### Looking through crystals that contain iron for a given transverse speed of sound

Among 14 crystals that contain iron, which one has a transverse speed of sound of 1.87 km/s to within 0.05 km/s? We calculate the transverse speed of sound with SevenNet-0 in SevenNet 0.13.0, taking one candidate at a time. Earlier calculations provide the mean nearest-neighbour distance of every candidate. These values are collected in the following table.

| candidate | structure | mean nearest-neighbour distance (Å) |
|---|---|---|
| FeNiAuPt | Pmmm | 2.6584 |
| FeRu | R-3m | 2.5388 |
| MnFe2Co | P3m1 | 2.4196 |
| Fe2Ni5Pt | Pmmm | 2.4876 |
| Fe2Co3Cu2Pt7 | P4mm | 2.6513 |
| AlFeCo2 | Heusler | 2.4701 |
| Fe6Ge2B | P-62m | 2.2854 |
| La2ScFeO6 | P-6m2 | 2.1048 |
| Fe2Co3Ni6Pt | Pm | 2.4516 |
| Fe3Sn | Cu3Au type | 2.6965 |
| GdY2Fe9 | R3m | 2.5825 |
| NaFeSn | P6_3/mmc | 2.8557 |
| InFeO3 | R-3 | 2.0380 |
| MnFeCo4Ni2 | P3m1 | 2.4458 |

For crystals that contain iron, earlier results indicate that the transverse speed of sound is mostly lower where the mean nearest-neighbour distance is larger. The choice of candidates follows this trend.

For FeRu, the first candidate, the calculation yields 1.95 km/s. Too high. Following the rule of thumb, we move to a larger mean nearest-neighbour distance and calculate GdY2Fe9 (2.5825 Å), which gives 2.14 km/s. Contrary to the rule of thumb, GdY2Fe9 takes us further from the target. The mean nearest-neighbour distance evidently does not decide the matter alone, and we continue. Since the value is too high, we choose Fe3Sn, which has a larger mean nearest-neighbour distance of 2.6965 Å. The calculation yields 2.69 km/s. With Fe3Sn the value moves away from the target, which shows that the mean nearest-neighbour distance is not the only factor. We carry on with the search. To bring the value down, the next candidate is NaFeSn, with a larger mean nearest-neighbour distance, namely 2.8557 Å. Its result is 1.90 km/s. This crystal therefore meets the target of 1.87 km/s within the tolerance, and the search ends after four runs.